Adjusting thickness of a film with (110) faces to reach a specified band gap in BaS (rock salt)

Which thickness of a film with (110) faces gives BaS (rock salt) a band gap of 4.036 eV, to within 0.030 eV? This is determined by calculations with PBE0@PBE in GPAW. Before these calculations, all structures were relaxed with LDA. Only the settings 4.4, 8.9, 13.3 and 17.8 Å are available for runs.

The first run, at 13.3 Å, gives 3.499 eV. This is below the target. One run does not show which way to go, so a second run is made at 17.8 Å. It gives 3.374 eV. The result moved further from the target, so the setting is changed the other way, to 8.9 Å. It gives 3.826 eV. The direction was right, but the step was too short. Continuing to 4.4 Å gives 4.027 eV. That meets the target of 4.036 eV. Search complete.